Looking for a crystal with a chosen band gap among crystals of space group R32

In this part I wanted to find out which of 8 crystals of space group R32 has a band gap of 0.159 eV, within 0.010 eV. I calculated the band gap for one candidate at a time with PBEsol in GPAW 26.7.0. For each candidate, the formation energy is known from earlier calculations, as shown in the following table.

<table>
<tr><th>candidate</th><th>formation energy (eV/atom)</th></tr>
<tr><td>Ag5Sb</td><td>0.02</td></tr>
<tr><td>CaZrCo2O6</td><td>-2.09</td></tr>
<tr><td>BaHfAl2O6</td><td>-2.93</td></tr>
<tr><td>LaRu2BiO6</td><td>-1.58</td></tr>
<tr><td>TaNb2N3</td><td>-1.36</td></tr>
<tr><td>Pb5Sb</td><td>0.02</td></tr>
<tr><td>CaTiCo2O6</td><td>-1.89</td></tr>
<tr><td>CaHfCo2O6</td><td>-2.07</td></tr>
</table>

My choice was guided by a trend in earlier results for crystals of space group R32: those with a higher formation energy mostly have a smaller band gap.

I started with CaZrCo2O6, which gave 0.273 eV.

The value was too high. I therefore picked CaTiCo2O6, with a higher formation energy of -1.89 eV/atom, and got 0.160 eV.

This crystal is the one I was looking for, so the search ended there.